The question here is which of 12 crystals that contain germanium reaches a minimum direct gap of 3.39 eV, within 0.10 eV. Candidates are calculated one after the other with PBE, using Elk. All crystal structures in this set come from an earlier relaxation with PBEsol.

Each candidate's mean atomic mass was available from the start and is listed below.

```
candidate                  mean atomic mass (u)
SiGe (I-4m2)                               50.4
TiGeO3 (cubic perovskite)                  33.7
HfGeO3 (cubic perovskite)                  59.8
SiGeO4 (Cmmm)                              27.5
ZrNiGe (half-Heusler)                      74.2
ZrGeO3 (cubic perovskite)                  42.4
Ge2SnSe3 (P3m1)                            83.5
HfGeO4 (I-4m2)                             52.5
GeSnSeS (R3m)                              75.6
Si7Ge (I-42m)                              33.7
Si2GeC3 (I-4m2)                            27.5
Si3GeC4 (P3m1)                             25.6
```

Among crystals that contain germanium, earlier results suggest that the minimum direct gap mostly falls as the mean atomic mass rises. The search uses this to choose the next candidate. First, TiGeO3 is calculated. Its minimum direct gap is 2.16 eV. To bring the result up, the search picks a crystal with a lower mean atomic mass: Si3GeC4 (25.6 u). It gives 3.30 eV. This is the crystal that was looked for, found after two runs.